The aim here is to find the biaxial strain in the (111) plane at which SrGeO3 (cubic perovskite) attains a band gap of 0.864 eV, to within 0.030 eV. The band gap is computed with PBEsol in ABINIT 10.8.3. No settings other than -3.6, -2.4, -1.2 and 0 % were considered in the runs.

At 0 %, the initial run returns 0.246 eV. Starting from an end setting, the search obtained a value below the target, so only settings on the opposite side remain under consideration. Of these, −1.2 % is taken next and gives 0.465 eV. A linear estimate from the last two results places the target near −3.4 %. We therefore run at −3.6 %, the closest available setting, and obtain 0.852 eV. That result is close enough to the target, so no further runs are needed. In total the search took three runs.

The following table summarizes each of the runs described above, in order of execution.

| strain (%) | band gap (eV) |
|---|---|
| 0 | 0.246 |
| −1.2 | 0.465 |
| −3.6 | 0.852 |